# WMo (R-3m): reaching a set mean nearest-neighbour distance by adjusting pressure

For WMo (R-3m), I want to know at which pressure the mean nearest-neighbour distance equals 2.689 Å to within 0.001 Å. I run the unnamed code with PBEsol at a series of settings to find out. I can only run calculations at the following settings: 0, 3, 6 and 9 GPa.

I started at 9 GPa, which gives 2.674 Å.
The value so far was too low. Since pressure usually brings the atoms closer together, I moved to 3 GPa, on the side this points to, and obtained 2.689 Å.
That is close enough to the target of 2.689 Å, and the search ends here.